# Locating the strain along [111] under uniaxial stress that yields a desired phonon-limited electron mobility at 300 K across the stress for Li2Te (antifluorite)

At which strain along [111] under uniaxial stress does the phonon-limited electron mobility at 300 K across the stress of Li2Te (antifluorite) reach 125.19 cm²/(V s), within 0.50 cm²/(V s)? We answer this with PBEsol calculations in Quantum ESPRESSO 7.5. For the mobility, the bands were fitted to HSE06 in VASP, and the electron–phonon couplings come from a GGA in Quantum ESPRESSO. Runs can be carried out only at -1.2, 0, +1.2 and +2.4 %, with no intermediate settings.

At -1.2 %, the initial calculation yields 126.22 cm²/(V s). The opening run at the edge of the range produced a value that is too high. With one side excluded, the search continues at +1.2 %, which yields 120.20 cm²/(V s). With the target bracketed by -1.2 % and +1.2 %, the next run is at 0 %. It yields 124.98 cm²/(V s). This value falls inside the tolerance, which concludes the search.

The table below summarizes every run in chronological order.

```
strain (%)  phonon-limited electron mobility at 300 K across the stress (cm²/(V s))
-1.2                                                                         126.22
1.2                                                                          120.20
0                                                                            124.98
```